For YZr2Ti (P3m1), we look for the biaxial strain in the (0001) plane at which the volume per atom comes to 22.299 Å³, within 0.030 Å³. Each run is a calculation with PET-OMAD-S in UPET 0.3.1. Calculations are available only at the following settings: -1.5, -1, -0.5 and 0 %.

Our starting point is 0 %, which gives 22.652 Å³. The value so far is too high. Since stretching a crystal usually gives it more volume, the next setting should lie on the side this indicates, so we try -1 %. It gives 22.358 Å³. Since the last step helped but did not go far enough, the next run is at -1.5 %. It gives 22.208 Å³. Neither -1.5 % nor -1 % reaches 22.299 Å³ within the tolerance, although the target lies between their results and no setting lies between them. We therefore report -1 %, with 22.358 Å³, as the closest. Linear interpolation suggests the target would be met at about -1.20 %.